To find the pressure that brings the band gap of Ta3VO10 (Pm) to 1.403 eV (within 0.007 eV), a series of PBEsol calculations was run in CP2K. Runs are available only at 0, 2.5, 5 and 10 GPa.

The first run, at 0 GPa, gives 1.385 eV. Run one was made at the end of the range and returned too low a value. That leaves settings on one side only. 5 GPa comes next and gives 1.443 eV. A straight line through the last two runs reaches the target at about 1.6 GPa. The nearest available setting is 2.5 GPa, which gives 1.407 eV. That is within tolerance of the target, so the search stops here.